### Searching crystals that contain lead for a chosen maximum zone-centre phonon frequency without LO shift

The task is to find a crystal with a maximum zone-centre phonon frequency without LO shift of 112.79 cm⁻¹, within 20.00 cm⁻¹. There are 9 crystals that contain lead to choose from. We calculate them one by one with PBEsol in VASP 6.6.1.

For each candidate, earlier calculations provide the mean nearest-neighbour distance. The following table collects them.

| candidate | structure | mean nearest-neighbour distance (Å) |
|---|---|---|
| NbGaPb2O6 | Amm2 | 2.038 |
| CdPb | WC type | 3.290 |
| SrHf2PbO6 | Fm-3m | 2.221 |
| CdSnPbSe3 | P3m1 | 2.916 |
| InPb2SbO6 | P4/mmm | 2.155 |
| Si5Sn2Pb | P-42m | 2.478 |
| CdPbP2 | P-4m2 | 2.561 |
| SnPbSeS | P3m1 | 2.859 |
| SnPb2S3 | P-3m1 | 2.913 |

For crystals that contain lead, earlier results link mean nearest-neighbour distance and maximum zone-centre phonon frequency without LO shift. Where the mean nearest-neighbour distance is larger, the maximum zone-centre phonon frequency without LO shift is mostly lower. This helps us pick candidates.

First we calculate InPb2SbO6. Its maximum zone-centre phonon frequency without LO shift is 728.57 cm⁻¹. The value is above the target. Next comes CdSnPbSe3, whose mean nearest-neighbour distance is larger at 2.916 Å. The result is 157.14 cm⁻¹. This lies above the target. So we move to a larger mean nearest-neighbour distance. CdPb has 3.290 Å and gives 103.23 cm⁻¹. So this is the crystal we were looking for.